**Volume per atom of ThB12 (Fm-3m) against pressure, aiming for a target value**

Aim: find the pressure at which ThB12 (Fm-3m) has a volume per atom of 8.35 Å³, within 0.02 Å³. The runs use SevenNet-l3i5 in SevenNet 0.13.0. The set-up allows 0, 2.5, 5 and 10 GPa only, so any answer has to come from one of these.

Starting at 0 GPa, the result is 8.44 Å³. Current result too high. Physically, pressure lowers the volume per atom. That points towards 5 GPa, which returns 8.24 Å³.

A straight line through the last two runs reaches the target at about 2.3 GPa. The nearest setting available is 2.5 GPa, which gives 8.34 Å³. This meets the target of 8.35 Å³ to within the tolerance, and the search ends.

All runs so far, in the order they were made:

```
pressure (GPa)  volume per atom (Å³)
0                               8.44
5                               8.24
2.5                             8.34
```